Finding the thickness of a film with (100) faces at which TaAsP (C2/m) reaches a target surface energy

This section determines which thickness of a film with (100) faces brings the surface energy of TaAsP (C2/m) to 1.35 J/m² within 0.02 J/m², using PBEsol in Quantum ESPRESSO. Calculations are available only at 4, 8, 11.9 and 15.9 Å.

At 15.9 Å, the starting point, the value is 1.83 J/m².
A value that is too high at the extreme setting of the range leaves only one direction open. The search continued with 8 Å and obtained 1.62 J/m².
Moving further in the same direction, to 4 Å, gives 1.34 J/m².
The value falls within the tolerance, which ends the search after three runs.

All runs described in this section are collected in the following table, in the order in which they were performed.

```
thickness (Å)  surface energy (J/m²)
15.9                            1.83
8                               1.62
4                               1.34
```